We want the Fermi velocity of Pt3Sn (Cu3Au type) to come to 3.07 ×10⁵ m/s, give or take 0.01 ×10⁵ m/s, and we look for the pressure that does this. Each run is a PBE calculation in CP2K. Keep in mind that runs are possible only at 0, 2.5, 5 and 7.5 GPa.

The starting run at 0 GPa comes out at 2.98 ×10⁵ m/s.

With the first run at one end of the range giving too low a value, the search can only continue toward the other end. The next step is 2.5 GPa, which yields 3.02 ×10⁵ m/s.

A straight line through the last two runs reaches the target at about 5.6 GPa. The nearest setting available is 5 GPa, and it gives 3.07 ×10⁵ m/s.

With this, we are within the tolerance of the target, and no further runs are needed.